At which thickness of a film with (110) faces does the minimum direct gap of GaAlAs2 (I-42d) come to 1.76 eV, within 0.01 eV? Calculations with mBEEF in VASP are used to answer this. The geometries used here had been relaxed with HSE06. Calculations are available only at the following settings: 6, 10, 14 and 18 Å.

The first run, at 10 Å, gives 1.68 eV. This is below the target, and a single run does not show which way to go, so a second run is made at 18 Å. It gives 1.76 eV. The result agrees with the target of 1.76 eV within the tolerance, so no further runs were made.